Search over number of layers for WS2 (P6_3/mmc). Goal: electron affinity = 4.055 eV within 0.005 eV. Runs: r2SCAN+rVV10, VASP. Input structures: relaxed with r2SCAN+D3(BJ). Runs are available only at 1, 2, 3 and 4 layers.

Initial setting 2 layers, result 3.955 eV. To see which way to go from a value that is too low, run at 3 layers. It gives 4.011 eV. The last step helped but did not reach the target, so 4 layers is next. It gives 4.054 eV. The result is close enough to 4.055 eV. Search ends.